**Adjusting shear strain between [010] and [001] to set the mean nearest-neighbour distance of Al8Co3Ru5 (Pmmm)**

Objective: find the shear strain between [010] and [001] at which the mean nearest-neighbour distance of Al8Co3Ru5 (Pmmm) reaches 2.5114 Å within 0.0010 Å. Each run is a PBEsol calculation in VASP. Runs are available only at the following settings: 0, +1.12, +2.25 and +3.38 %.

At +1.12 %, the calculated value is 2.5080 Å. The value is too low, and the direction of change is not yet known. A second run at 0 % gives 2.5152 Å. Result of the search: no suitable setting. The target value 2.5114 Å lies between the results for the neighbouring settings 0 % and +1.12 %. Of these, +1.12 % is closer, at 2.5080 Å. Interpolating linearly between them places the target near +0.6 %.